Searching crystals of three elements for a given effective hole mass

Of 12 crystals of three elements, one is sought whose effective hole mass is 0.383 mₑ, within 0.010 mₑ. Runs use LDA in CP2K, one candidate after another. The structures used here were relaxed in advance at the r2SCAN level. Values of minimum direct gap for the candidates come from earlier calculations and are given below.

| candidate | structure | minimum direct gap (eV) |
|---|---|---|
| Al5As4P | R3m | 1.9 |
| Al6Sb5P | Pmm2 | 0.7 |
| Al3GaSb4 | Cc | 0.7 |
| Sc5InN6 | P-6m2 | 1.4 |
| Si5Ge6Sn | Pm | 0.3 |
| GaIn5P6 | P-4m2 | 0.4 |
| Sc5Al3N8 | R-3m | 1.4 |
| GaAlSb2 | Cm | 0.3 |
| Al5InN6 | P3m1 | 1.5 |
| Sc4InN5 | R-3m | 1.3 |
| Ga2In3P5 | C2 | 0.7 |
| Al3GaP4 | Cc | 1.5 |

For crystals of three elements, earlier results link a larger minimum direct gap with a larger effective hole mass in most cases. That trend steers the choice of candidate.

The search starts with Si5Ge6Sn, whose effective hole mass comes out at 0.126 mₑ. Since the value is too low, Sc4InN5 is chosen for its larger minimum direct gap of 1.3 eV. Its result is 0.383 mₑ. The crystal matches the target of 0.383 mₑ, so no further crystals need checking.